Starting from 11 crystals that contain oxygen, candidates were calculated one by one with PET-OMAD-S in UPET to find one with a volume per atom of 14.1 Å³, within 0.2 Å³.

The table below gives the known mean atomic mass of each candidate.

\begin{tabular}{lrr}
\hline
candidate & structure & mean atomic mass (u) \\
\hline
BaSrZr2O6 & I-42m & 50.34 \\
ZrTi2O & Cmmm & 50.74 \\
La3Ti2N3O4 & Immm & 51.54 \\
Si3GeO8 & C2/m & 23.74 \\
Li4SnO4 & I4/m & 23.39 \\
LiSiNO & Pca2\_1 & 16.26 \\
LaTaO4 & Cmc2\_1 & 63.98 \\
MgZn2CdO4 & Pm & 41.43 \\
KScO2 & R-3m & 29.01 \\
MgZnO2 & C2/m & 30.42 \\
RbAuO2 & Cmcm & 78.61 \\
\hline
\end{tabular}

Earlier results for crystals that contain oxygen showed that those with a higher mean atomic mass mostly had a larger volume per atom. This guided the choice of candidates.

The search began with MgZn2CdO4, whose volume per atom came out as 12.8 Å³. The value fell short of the target, so the search moved to a higher mean atomic mass, taking BaSrZr2O6 (50.34 u). It gave 14.1 Å³. This crystal met the target of 14.1 Å³ and was therefore the one sought.